**Finding the biaxial strain in the (11-20) plane that gives Cd4Hg2Se5S (P3m1) the wanted density**

This page tracks a search: what biaxial strain in the (11-20) plane brings the density of Cd4Hg2Se5S (P3m1) to 6.194 g/cm³, to within 0.006 g/cm³? The calculations use PBE+D3(BJ) in VASP. We pick the answer from -0.8, 0, +0.8 and +1.6 %, because those are the only settings we can run.

We start at +1.6 % and get 6.153 g/cm³.

The current value is too low. Physics tells us that stretching a crystal usually lowers its density. On that basis we pick 0 % next and get 6.231 g/cm³.

From the last two runs, a linear estimate gives about +0.76 %. The nearest setting we can use is +0.8 %, and it gives 6.193 g/cm³.

That is within the tolerance, so no further runs are needed.

The table gives the full list of runs in the order in which they were made.

| strain (%) | density (g/cm³) |
|---|---|
| 1.6 | 6.153 |
| 0 | 6.231 |
| 0.8 | 6.193 |